This section asks which biaxial strain in the (0001) plane gives CoH2O2 (P-3m1) an in-plane stress of -2.758 GPa, within 0.300 GPa, and answers it with r2SCAN+rVV10 calculations in VASP 6.6.1. Calculations can be done at -1.6, -0.8, +0.8 and +1.6 % and at no other setting.

At -0.8 %, the first run gives -1.413 GPa. It is known that more stretching needs more tensile stress. With the current value too high, the search continues at -1.6 %, which yields -2.764 GPa.

With this value the target of -2.758 GPa is met, and no further run is needed. By interpolation between the runs, exactly -2.758 GPa corresponds to about -1.596 %.